For GaAlN2 (P-4m2), the strain along [001] under uniaxial stress is to be found at which the mean nearest-neighbour distance equals 1.914 Å within 0.001 Å. Runs are made with revTPSS in VASP 6.6.1. Calculations are available only at the settings -3, -1.5, 0, +1.5 and +3 %.

A first calculation is made at -1.5 %, with the result 1.909 Å.

The current value being too low, the next setting is taken on the side indicated by the fact that stretching a crystal usually moves its atoms apart. At 0 %, 1.912 Å is found.

From a straight line through the two latest points, the target is expected at about +1.0 %. A run at +1.5 %, the nearest possible setting, gives 1.915 Å.

With this result inside the tolerance, the search is complete after three runs.

The following table lists every run mentioned in the preceding text, in the sequence in which the runs were made.

```
strain (%)  mean nearest-neighbour distance (Å)
-1.5                                      1.909
0                                         1.912
1.5                                       1.915
```